This search looked for the pressure at which NiSi (Pnma) had a mean nearest-neighbour distance of 2.2428 Å, within 0.0010 Å. All runs used r2SCAN in VASP 6.6.1. Runs could be carried out only at 0, 2, 4, 6 and 8 GPa.

Starting at 6 GPa, the calculation returned 2.2472 Å. So far the value had been too high. It is established that pressure usually brings the atoms closer together, so 8 GPa was chosen for the next run, and it gave 2.2424 Å. This was close enough to the target, and we stopped the search at that point.